I want the volume per atom of SiO2 (rutile) to come to 8.48 Å³, within 0.02 Å³, and I search for the biaxial strain in the (001) plane that achieves this with BLYP+D3 calculations in SIESTA 5.4.2. I can only run the calculations at 0, +0.8, +1.6 and +2.4 %, so the answer must be picked from these settings.

At 0 %, the first result is 8.18 Å³. The current result is too low. I use the fact that stretching a crystal usually gives it more volume to choose the side, and run +0.8 %. The result is 8.27 Å³.

By a straight line through the two most recent points, the target lies at about +2.67 %. At +2.4 %, the closest setting I can use, I get 8.48 Å³. That is close enough to 8.48 Å³, and the search ends.